Search over share of In replaced by Ag for a wanted density of In (I4/mmm)

The share of In replaced by Ag at which the density of In (I4/mmm) reaches 10.0 g/cm³, within 0.2 g/cm³, was determined by calculations with PBE in VASP 6.6.1. The answer has to be looked for among 0, 25, 50, 75 and 100 %, since runs are possible at these settings only.

The first run, at 25 %, gave 7.7 g/cm³. Too low a value was obtained, and one run does not show which way to go. A second run at 0 % gave 7.0 g/cm³. Going in the other direction, a run at 50 % was made, giving 8.7 g/cm³.

The step brought the value closer, but not close enough, so 75 % was tried next, further in the same direction. It gave 9.6 g/cm³. Going further in the same direction, a run at 100 % was made, giving 10.1 g/cm³. At 100 %, the value of 10.1 g/cm³ meets the target. The search took five runs. By interpolation between the runs, exactly 10.0 g/cm³ would be reached at about 95.0 %.